**Matching a specified longitudinal speed of sound among crystals that contain hafnium**

Objective: identify which of 16 crystals that contain hafnium has a longitudinal speed of sound of 4.07 km/s, within 0.10 km/s. The longitudinal speed of sound is calculated for one candidate at a time with PBEsol in the unnamed plane-wave code. The candidates and their volume per atom, as obtained in earlier calculations:

| candidate | volume per atom (Å³) |
|---|---|
| HfSnO4 (Pmn2_1) | 12.339 |
| HfAlCoRh (P4mm) | 14.254 |
| HfSiC2 (P6_3mc) | 12.971 |
| HfMnN2 (P3m1) | 10.706 |
| MgSc2HfO6 (R3) | 11.477 |
| ZrHf3CN3 (Amm2) | 11.727 |
| HfGeSe4 (I4_1/a) | 22.273 |
| ZrHfTiN3 (Imm2) | 10.915 |
| Hf2AlN (R-3m) | 15.485 |
| HfTiSi (P6_3/mmc) | 16.228 |
| HfZnCu2S4 (I-42m) | 19.201 |
| HfTiSi4 (F222) | 14.820 |
| HfV3CN3 (P4mm) | 9.465 |
| HfSi2 (Immm) | 15.677 |
| HfNb2Mo3N6 (P-62m) | 10.411 |
| Hf2NbCN2 (P3m1) | 11.354 |

In earlier results for crystals that contain hafnium, crystals with a larger volume per atom mostly had a lower longitudinal speed of sound, and this is used to direct the search.

1. Starting with HfSnO4, the calculation yields a longitudinal speed of sound of 6.42 km/s.
2. The value is too high. HfZnCu2S4, with its larger volume per atom of 19.201 Å³, is calculated next and yields 4.48 km/s.
3. Above target. Selecting a larger volume per atom: HfGeSe4, volume per atom 22.273 Å³, result 4.06 km/s.

The search is complete: the crystal sought has been identified after three runs.